At which biaxial strain in the (100) plane does the volume per atom of Y2ScInN4 (C2/m) reach 12.929 Å³, within 0.030 Å³? Calculations with LDA in CP2K 2026.2 answer this. Runs can only be done at -1, 0, +1 and +2 %. Nothing in between is available.

A first run at 0 % gives a value of 12.763 Å³. The value so far is too low. Since stretching a crystal usually gives it more volume, the next run moves to +2 %, which gives 13.127 Å³. Joining the last two results by a straight line gives about +0.9 % for the target. At +1 %, the nearest setting, the result is 12.945 Å³. That is close enough to the target of 12.929 Å³, so the search stops here after three runs.